Goal: a pressure of 2.3 GPa for Pb (fcc), within 0.3 GPa, set by volume per atom. All runs are r2SCAN+D3(BJ) calculations in the unnamed code. Calculations can be set up at 28.503, 29.11, 31.535 and 32.142 Å³ and at no other settings.

Starting at 31.535 Å³ gives −1.7 GPa.

A smaller volume means a higher pressure. As the value is too low, 29.11 Å³ is the next setting to try. It gives 2.3 GPa. The target is met within the tolerance, which ends the search.